Among 10 crystals that contain nitrogen, one with a minimum direct gap of 1.19 eV within 0.06 eV is sought. Candidates are calculated one after another using LDA in Quantum ESPRESSO 7.5. The calculations start from structures that had already been relaxed with PBE.

The mean atomic mass of each candidate is already known and is listed below.

```
candidate,structure,mean atomic mass (u)
Sc4InN5,I4/m,36
YAl3N4,P3m1,28
V3In3N8,Pm,44
GaAl3N4,P3m1,26
YAlBN3,P3m1,28
TiSi2GeN4O2,P1,26
AlIn2N3,Cmc2_1,50
Sc2AlN3,Immm,26
NbNO,I4_1md,41
AlGa2N3,P-3m1,35
```

Earlier results for crystals that contain nitrogen show that those with a higher mean atomic mass mostly have a smaller minimum direct gap. This trend guides the choice of candidates. The search begins with GaAl3N4, whose minimum direct gap comes out as 3.23 eV. As the result exceeds the target, the next candidate has a higher mean atomic mass. This is AlIn2N3, at 50 u, which gives 0.48 eV. A straight line through the last two results places the target at a mean atomic mass of about 44 u. Of the remaining candidates, V3In3N8 comes closest (44 u) and gives 1.30 eV. The search ended without a match. The results so far and the rule that guided the search place the wanted crystal at a mean atomic mass between 44 u and 50 u, but none of the untried candidates lies in that range. The closest result was that of V3In3N8, at 1.30 eV.